Sought here is the share of Ca replaced by Sr at which Ca3BiN (Pm-3m) attains a volume per atom of 24.32 Å³, within 0.20 Å³, as calculated with PBEsol in ABINIT. For this search, the permitted settings are 0, 33.3, 66.7, 83.3 and 100 % and no others.

Starting at 0 %, the calculation yields 22.72 Å³. A value that is too low, from a first run at an extreme setting, leaves settings on one side only. Next in line was 66.7 %, which gave 26.05 Å³. According to a straight line through the last two runs, about 32 % should meet the target. The run at 33.3 %, the closest setting, gives 24.42 Å³. The target of 24.32 Å³ is met within the tolerance, and no further runs are needed.